**A target electron affinity among films with (110) faces**

We search 11 films with (110) faces for an electron affinity of 4.3 eV, within 0.1 eV, calculating one candidate after another with MS2 in VASP. The crystal structures were relaxed beforehand with r2SCAN, a different method from the one used here. The table shows the band gap of every candidate, taken from earlier calculations.

<table>
<tr><th>candidate</th><th>crystal structure</th><th>film</th><th>band gap (eV)</th></tr>
<tr><td>InAgSe2(110)</td><td>I-42d</td><td>13.1 Å</td><td>1.05</td></tr>
<tr><td>Ta2O5(110)</td><td>C2/c</td><td>9.1 Å</td><td>3.21</td></tr>
<tr><td>HgTe(110)</td><td>zinc blende</td><td>11.5 Å</td><td>0.45</td></tr>
<tr><td>YAsO4(110)</td><td>I4_1/amd</td><td>5.0 Å</td><td>4.03</td></tr>
<tr><td>NbBiO4(110)</td><td>Cmc2_1</td><td>3.8 Å</td><td>3.22</td></tr>
<tr><td>CdSe(110)</td><td>zinc blende</td><td>11.0 Å</td><td>1.53</td></tr>
<tr><td>HfSnS4(110)</td><td>Imma</td><td>10.4 Å</td><td>1.43</td></tr>
<tr><td>Pb2SeS(110)</td><td>P4/mmm</td><td>6.0 Å</td><td>1.68</td></tr>
<tr><td>Na2Se(110)</td><td>antifluorite</td><td>9.7 Å</td><td>2.50</td></tr>
<tr><td>MgO(110)</td><td>zinc blende</td><td>16.3 Å</td><td>3.20</td></tr>
<tr><td>InSb(110)</td><td>zinc blende</td><td>6.9 Å</td><td>0.24</td></tr>
</table>

In earlier results for films with (110) faces, the electron affinity was mostly smaller where the band gap was larger. This tells us which candidate to try next.

1. Starting with HfSnS4(110), we get 5.0 eV.
2. Above the target, so a larger band gap is next: Na2Se(110) with 2.50 eV. Result: 2.2 eV.
3. From the last two results, a straight line gives a band gap of about 1.70 eV. Closest among the rest is Pb2SeS(110) at 1.68 eV, which gives 2.9 eV.
4. Too low, which points to a smaller band gap. CdSe(110), at 1.53 eV, gives 4.3 eV.

So this crystal is the one we were looking for.